Calculations with PET-OMAD-S in UPET are used to find at which biaxial strain in the (0001) plane the mean nearest-neighbour distance of KCu4As2 (R-3m) comes to 2.53 Å, within 0.01 Å. Runs are possible only at -1.5, 0, +1.5 and +3 %.

At 0 %, the first run gives 2.56 Å. The last result is too high, and stretching a crystal usually moves its atoms apart. The next setting is -1.5 %. It yields 2.54 Å. This is within the tolerance, so the search ends.